To find out at which share of Al replaced by Ge the lattice parameter a of Al2O3 (C2/m) equals 12.03 Å within 0.01 Å, a series of PBE runs was made in the unnamed code. Keep in mind that results exist only at 0, 8.33, 12.5 and 25 %.

The first run, at 8.33 %, gives 12.00 Å. The target is higher than that, but one point isn't enough to know which way to go. A run at 25 % gives 12.23 Å. The runs at 8.33 % and 25 % fall on either side of the target, so we pick 12.5 % between them. The result is 12.03 Å. This is close enough to the target of 12.03 Å, and the search ends after three runs.